We screen 11 crystals of three elements for an effective hole mass of 0.26 mₑ, with a tolerance of 0.06 mₑ. Each calculation uses PW91 in FLEUR and treats a single candidate. The crystal structures were relaxed beforehand with PBEsol.

The table gives the band gap of the candidates, taken from earlier calculations.

```
candidate                  band gap (eV)
NaScSe2 (R-3m)                       1.2
InBN2 (P3m1)                         0.8
ZrSiO4 (Cmmm)                        1.5
Sc4InN5 (R-3m)                       0.5
HfSiC2 (P6_3mc)                      1.1
TiSiO4 (Cmmm)                        1.1
PbTiO3 (cubic perovskite)            1.6
ZrSiC2 (P6_3mc)                      0.7
YAlN2 (P4/mmm)                       0.5
YAlO3 (cubic perovskite)             2.9
MgAg6Cl8 (Fm-3m)                     1.1
```

In earlier results for crystals of three elements, a larger band gap usually accompanies a larger effective hole mass. Candidates are chosen with this in mind. The first candidate is YAlO3. Its effective hole mass comes out as 0.74 mₑ. The value lies above the target, so we move to a smaller band gap. PbTiO3 has 1.6 eV and gives 0.43 mₑ. A straight line through the last two results puts the target at a band gap of about 0.9 eV. Among the remaining candidates, InBN2 comes nearest, at 0.8 eV. It gives 0.39 mₑ. The result is too high. We therefore pick a crystal with a smaller band gap: ZrSiC2, at 0.7 eV. It gives 0.22 mₑ. It matches 0.26 mₑ within the tolerance. The search ends after four runs.